Calculations with PBE, run in VASP 6.6.1, are used here to find the share of O replaced by S that brings the formation energy of CsAlO2 (Fd-3m) to -2.08 eV/atom within 0.07 eV/atom. The calculations can only be run at a fixed set of settings: 0, 25, 50, 75 and 100 %.

The first run, at 75 %, gives -1.50 eV/atom. That is too high, and one run does not show which way to go, so a second run is made at 25 %. It gives -2.21 eV/atom. Since 25 % and 75 % bracket the target, 50 %, which lies between them, comes next. The result is -1.87 eV/atom. The search ends without a match. The settings 25 % and 50 % are neighbours, and the target of -2.08 eV/atom lies between their results, yet neither comes within the tolerance. The closer of the two is 25 %, with -2.21 eV/atom, and a straight line between the two results reaches the target at about 35 %.